# Screening crystals of two elements by mean nearest-neighbour distance

Task: pick out, from 12 crystals of two elements, one with a mean nearest-neighbour distance of 2.57 Å (within 0.03 Å). The mean nearest-neighbour distance comes from PBEsol runs in VASP 6.6.1, one crystal per run. The table below gives the known mean atomic mass of each candidate.

```
candidate            mean atomic mass (u)
AgPd (Pmmn)                           107
WO2 (Cmcm)                             72
AlCo2 (cubic Laves)                    48
Ag9Au5 (P3m1)                         140
AlCo (NiAs type)                       43
NiRu3 (Pmm2)                           90
NaO (P4_2/mnm)                         19
AgAu2 (Immm)                          167
Ga4C3 (R-3m)                           45
Nb2Se5 (Pmmn)                          83
AgSb (P3m1)                           115
VRh3 (P6_3/mmc)                        90
```

Among crystals of two elements, a higher mean atomic mass mostly goes with a larger mean nearest-neighbour distance. We use this to choose the next candidate.

We begin with WO2. It gives 2.10 Å. The result is below the target. We move to Ag9Au5, with a higher mean atomic mass of 140 u. Its result is 2.86 Å. Drawing a straight line through the last two results suggests a mean atomic mass of about 114 u. Next is AgSb, which comes nearest with 115 u. It returns 2.89 Å. AgSb does not follow the rule of thumb. Its result is further from the target. Other things besides the mean atomic mass matter, so we press on. A lower mean atomic mass should bring the value down. So we try Nb2Se5, at 83 u. The result is 2.39 Å. Too low. The next candidate should have a higher mean atomic mass. We take AgPd (107 u), which gives 2.75 Å. That is too high. So we pick a crystal with a lower mean atomic mass: NiRu3, whose mean atomic mass is 90 u. It gives 2.57 Å. This crystal meets the target of 2.57 Å. The search is complete.